Goal: among 14 crystals that contain arsenic, find one with a minimum direct gap of 0.626 eV within 0.050 eV. The minimum direct gap is computed with PBE+D2 in Quantum ESPRESSO for one candidate after another. I did not relax the structures in this step. They had been relaxed with PBE beforehand.

The table below gives the known mean atomic mass of each candidate.

```
candidate      structure  mean atomic mass (u)
Al4Sb3As            P3m1                    69
Al2Ga3Sb2As3       I-4m2                    73
CdSiAs2            I-42d                    73
Zn2As3I             C2/c                    80
Al3SbAsP            P3m1                    51
Al4AsP3             Amm2                    34
MgSiAs2            I-42d                    51
BeSiAs2            I-42d                    47
Al4Sb3As            Amm2                    69
Ga2AsP               R3m                    61
GaCuAsCl      I2_12_12_1                    61
AlInAsP             P3m1                    62
ZnSiAs2            I-42d                    61
Al2AsP              P3m1                    40
```

Earlier results for crystals that contain arsenic show that those with a higher mean atomic mass mostly have a smaller minimum direct gap. This relation guides the choice among the candidates.

Starting with Al2AsP, I obtain a minimum direct gap of 1.830 eV. That is too high, so the next candidate should have a higher mean atomic mass. I chose Al2Ga3Sb2As3, whose mean atomic mass is 73 u. It gives 0.180 eV. The straight line through the last two results meets the target near a mean atomic mass of 64 u, so I ran AlInAsP, whose mean atomic mass of 62 u is the closest left. It gives 0.613 eV. This is the crystal I was looking for, so the search ends here.